Setting the volume per atom of HfVO4 (I-4m2) by biaxial strain in the (001) plane

At which biaxial strain in the (001) plane does the volume per atom of HfVO4 (I-4m2) reach 12.573 Å³, within 0.010 Å³? PET-OMat-S calculations in UPET are used to find out. Runs are available only at -3, -2, -1 and 0 %.

Run 1 at 0 %: 12.814 Å³. The result so far is too high. Since stretching a crystal usually gives it more volume, the next run uses -1 %, which gives 12.698 Å³.

The last two results, joined by a straight line, point to about -2.1 %. We run the nearest available setting, -2 %, and obtain 12.645 Å³. A linear estimate from the last two runs puts the target near -3.4 %. The closest setting available is -3 %, and it yields 12.574 Å³. The value falls inside the tolerance, and the search ends here.